At what share of Se replaced by P does the maximum gap near the Fermi level of LuTlSe2 (R-3m) reach 1.07 eV, within 0.04 eV? Calculations with r2SCAN in the unnamed plane-wave code were used to find out. Bear in mind that we can only look at 0, 7.14, 12.5 and 25 %, since those are the settings for which runs can be done here.

The first run, at 25 %, gives 0.48 eV.

The first run sat at one end of the available settings and its value came out too low. That leaves only the settings on one side, so the next run uses 12.5 %, which gives 1.04 eV. That is close enough to the target of 1.07 eV, and the search ends.